Using PBEsol in Quantum ESPRESSO 7.5, we calculate the ionisation energy of CrClO (single layer) at several settings of the biaxial strain in its plane, looking for the one that gives 5.60 eV within 0.01 eV. Runs are available at 0, +0.8, +1.6 and +2.4 % and at no other settings.

To begin, we try 0 %. The result is 5.53 eV. The value from the first run, made at the end of the range, is too low. The remaining settings all lie on one side, so +0.8 % comes next. It yields 5.60 eV. This is within the tolerance of the target, so the search ends here after two runs.